## Searching films that contain tungsten for a chosen surface energy

Using MACE 0.3.16 with MACE-MPA-0, the surface energy is calculated for one candidate at a time, to find which of 11 films that contain tungsten has a value of 2.9 J/m², within 0.1 J/m². For each candidate, the mean nearest-neighbour distance has been calculated before, and the values are given in the table below.

```
candidate      crystal structure    film  mean nearest-neighbour distance (Å)
TaW(100)                    Cmmm   9.7 Å                                 2.74
WMoGe2(10-10)              P-3m1   8.2 Å                                 2.55
CoNiW2(110)                 Pmmm   4.3 Å                                 2.50
MnWAs(100)                P4/nmm   9.4 Å                                 2.47
VWCN(11-20)                  R3m   9.0 Å                                 2.00
Ir3W(10-10)             P6_3/mmc   4.8 Å                                 2.63
CuWO4(010)                  P2/c  16.6 Å                                 1.89
WMoN(110)                   P2/m   9.9 Å                                 2.10
NbCr2WN2(100)             P4/nmm   4.5 Å                                 2.02
W3MoSi8(010)                Cmmm  11.8 Å                                 2.57
W3Si5Ge(001)                  C2  13.3 Å                                 2.54
```

The choice of candidates was guided by a trend seen in earlier results for films that contain tungsten: those with a larger mean nearest-neighbour distance mostly have a higher surface energy. VWCN(11-20) is calculated first, with a result of 2.0 J/m². The value is too low. The next choice is therefore MnWAs(100), which has a larger mean nearest-neighbour distance of 2.47 Å, and its result is 1.4 J/m². The result for MnWAs(100) does not follow the rule of thumb and lies further from the target. This means that other things besides the mean nearest-neighbour distance play a part, and the search goes on. Since the result is below the target, a crystal with a larger mean nearest-neighbour distance is chosen next. This is TaW(100), whose mean nearest-neighbour distance is 2.74 Å, and it gives 3.3 J/m². The last two results give a straight line. The target lies at a mean nearest-neighbour distance of about 2.68 Å. Of the candidates left, Ir3W(10-10) is closest (2.63 Å). It gives 2.9 J/m². The result is within the tolerance, which means this crystal is the answer, found after four runs.